Calculations with PBE in VASP were run on one candidate at a time to find which of 11 crystals of space group C2 had a formation energy of -0.5299 eV/atom, within 0.1000 eV/atom.

For each candidate, volume per atom was available from earlier calculations and is shown here.

| candidate | volume per atom (Å³) |
|---|---|
| Al2Ga3In3P8 | 22.78 |
| TiGe2O6 | 16.10 |
| Sr2AlFe2 | 24.91 |
| GaAgSeS | 23.88 |
| LaLuTa2O8 | 13.01 |
| CdSi2SnO7 | 12.39 |
| SiGe3S8 | 24.61 |
| Ga4P3F3 | 17.67 |
| Zr6TiGeO16 | 11.28 |
| YScN2 | 13.17 |
| TaNbAg2O6 | 16.71 |

Earlier results for crystals of space group C2 showed that those with a larger volume per atom mostly had a higher formation energy. This guided the choice of candidates.

The search began with SiGe3S8, whose formation energy came out as -0.3335 eV/atom.

The value was too high. The search moved to a smaller volume per atom with GaAgSeS (23.88 Å³), which gave -0.4733 eV/atom.

This crystal was accepted as the one sought, which ended the search.